# Candidates among films with (010) faces that contain arsenic for a set band gap

Among 12 films with (010) faces that contain arsenic, we look for one with a band gap of 0.388 eV ± 0.050 eV. Candidates are calculated one by one with PBE in GPAW 26.7.0. Earlier calculations give the mean nearest-neighbour distance of each candidate:

```
candidate	crystal structure	film	mean nearest-neighbour distance (Å)
Al2GaAsP2(010)	Imm2	5.9 Å	2.38
Ga3AlAs4(010)	Cm	8.1 Å	2.46
Ta2AsP(010)	Imm2	5.1 Å	2.51
Nb2AsP(010)	Imm2	6.9 Å	2.51
Ga3InAs4(010)	Cm	10.4 Å	2.50
CuAsS(010)	Pnma	5.7 Å	2.22
GaInAs2(010)	Cm	6.3 Å	2.54
AlGa3InAs5(010)	Cm	6.2 Å	2.50
Ba3Zn2As4(010)	C2/m	4.5 Å	2.69
Al2Ga2InAs5(010)	Cm	8.2 Å	2.49
GaIn2Sb2As(010)	Imm2	6.7 Å	2.70
Al3Ga3Bi2SbAs3(010)	Cm	19.2 Å	2.55
```

In earlier results on films with (010) faces that contain arsenic, the band gap was mostly smaller for those with a larger mean nearest-neighbour distance. This trend guides the choice. We begin with CuAsS(010). Its band gap comes out as 0.927 eV. The last result is above the target, so Al2GaAsP2(010) follows, whose mean nearest-neighbour distance of 2.38 Å is larger. It yields 0.344 eV. This is the crystal the search was looking for. It took two runs.